Search of crystals of four elements for a given maximum zone-centre phonon frequency without LO shift

This search looks for a crystal among 14 crystals of four elements whose maximum zone-centre phonon frequency without LO shift comes to 461.2 cm⁻¹, to within 20.0 cm⁻¹. Each is calculated in turn with r2SCAN+D3(BJ)-ATM in the unnamed plane-wave code.

Mean nearest-neighbour distance of the candidates, from earlier calculations:

| candidate | structure | mean nearest-neighbour distance (Å) |
|---|---|---|
| Sr2HfSnO6 | Fm-3m | 2.2037 |
| CaGaAsO | P6_3mc | 2.1204 |
| Sr2LaNbO6 | Fm-3m | 2.2235 |
| CaInAsO | P6_3mc | 2.2860 |
| Al2InSbP2 | P3m1 | 2.4263 |
| YScV2O8 | I-4 | 1.8139 |
| LaSc2BiO6 | R3 | 2.1266 |
| AlIn5Sb4As2 | Cm | 2.6610 |
| MgZn2Cd3O6 | P31m | 2.0130 |
| NaLuSeS | I4_1md | 2.7092 |
| KNaNb2O6 | R3m | 2.0403 |
| Sr2NbInO6 | Fm-3m | 2.1659 |
| LaLuSc2O6 | R3 | 2.1059 |
| ZnCd2C3N6 | C2/m | 1.4945 |

Earlier results on crystals of four elements show a trend: where mean nearest-neighbour distance is larger, maximum zone-centre phonon frequency without LO shift is mostly lower. Candidates are chosen with this in mind.

1. First candidate: YScV2O8. Maximum zone-centre phonon frequency without LO shift: 845.3 cm⁻¹.
2. The result is above target, so LaLuSc2O6, with a larger mean nearest-neighbour distance of 2.1059 Å, is next. It gives 672.3 cm⁻¹.
3. From a linear estimate, the target lies at a mean nearest-neighbour distance of about 2.4622 Å. Al2InSbP2 has 2.4263 Å and yields 432.1 cm⁻¹.
4. Line through the last two results: mean nearest-neighbour distance ≈ 2.3875 Å. Nearest candidate left is CaInAsO at 2.2860 Å. It gives 569.4 cm⁻¹.

Search closed without a match. From the results so far and the selection rule, the wanted crystal should have a mean nearest-neighbour distance between 2.2860 Å and 2.4263 Å, but none of the untried candidates falls in that range. Closest result: 432.1 cm⁻¹ for Al2InSbP2.